We want to find the strain along [0001] under uniaxial stress at which GaIn2AsN2 (P3m1) has a mean nearest-neighbour distance of 2.2059 Å, give or take 0.0006 Å. To find it, we run PBE+D3 in CP2K 2026.2. Runs exist for -2, -1, +1 and +2 %. Those are the only settings we can pick from.

Our first setting is +2 %, and it gives 2.2076 Å. The current value is too high. It is known that stretching a crystal usually moves its atoms apart. Following that, the next setting is −1 %, with a result of 2.1962 Å. The target lies between the results at −1 % and +2 %, so we try +1 %, which sits between them. It gives 2.2045 Å. Between +1 % and +2 % there is no other setting to try, and the target of 2.2059 Å lies between their results. Neither is within the tolerance. The best we have is +1 %, with 2.2045 Å. A straight-line interpolation suggests the target would sit near +1.5 %.

The table below gathers the runs we just walked through, listed in the order they were done.

| strain (%) | mean nearest-neighbour distance (Å) |
|---|---|
| 2 | 2.2076 |
| −1 | 2.1962 |
| 1 | 2.2045 |